Among 15 crystals that contain titanium, one with a formation energy of -1.291 eV/atom (tolerance 0.100 eV/atom) is sought. Each candidate is calculated in turn with PBEsol in ABINIT 10.8.3.

Earlier calculations give the mean nearest-neighbour distance of each candidate:

\begin{tabular}{lrr}
\hline
candidate & structure & mean nearest-neighbour distance (Å) \\
\hline
Ba2SrZrTi2O9 & P-3m1 & 2.142 \\
TiAg4Se2S2 & P-42\_1m & 2.436 \\
TiAlWC & P6\_3mc & 2.262 \\
TiCu2AgMo & I4mm & 2.672 \\
BaTi2PbO6 & P4/mmm & 2.129 \\
Ba2HfTiO6 & P4mm & 2.131 \\
Rb2TiCl6 & Fm-3m & 2.596 \\
Zr3TiS8 & P-43m & 2.457 \\
Ti2InN & P6\_3/mmc & 2.298 \\
Ti3AlSi & Pm-3m & 2.463 \\
Ti3SiGe4 & P-43m & 2.445 \\
Ti2VC3 & I4/mmm & 2.090 \\
Sr3ZrTi2O9 & P-3m1 & 2.113 \\
HfTi3N4 & Cmmm & 2.128 \\
TiNbSi4 & I4/mmm & 2.561 \\
\hline
\end{tabular}

The choice is guided by earlier results for crystals that contain titanium: a larger mean nearest-neighbour distance mostly means a higher formation energy.

1. For Sr3ZrTi2O9, tried first, the formation energy comes out at -3.286 eV/atom.
2. The result is too low. TiAg4Se2S2, with the larger mean nearest-neighbour distance of 2.436 Å, follows and gives -0.431 eV/atom.
3. Linear estimate from the last two results: mean nearest-neighbour distance about 2.339 Å. Closest remaining: Ti2InN at 2.298 Å, result -1.241 eV/atom.

This crystal is therefore the answer, found after three runs.